### Finding the biaxial strain in the (001) plane that gives TiVW2N2 (C222_1) a chosen volume per atom

Using r2SCAN in VASP, we look for the biaxial strain in the (001) plane that brings the volume per atom of TiVW2N2 (C222_1) to 11.159 Å³, within 0.030 Å³. You may choose only among -3, -2, -1 and 0 %, since no other settings can be run.

A first calculation at -1 % yields 11.372 Å³. At this point the value is too high. It is known that stretching a crystal usually gives it more volume, so the search moves to -3 %. The result there is 11.079 Å³. A linear estimate from the last two runs puts the target near -2.5 %. The nearest setting we can use is -2 %. It gives 11.224 Å³. No available setting meets the tolerance. The neighbouring settings -3 % and -2 % give results on either side of 11.159 Å³, and of these -2 % comes closest with 11.224 Å³. Interpolating linearly between them, the target would be reached at about -2.4 %.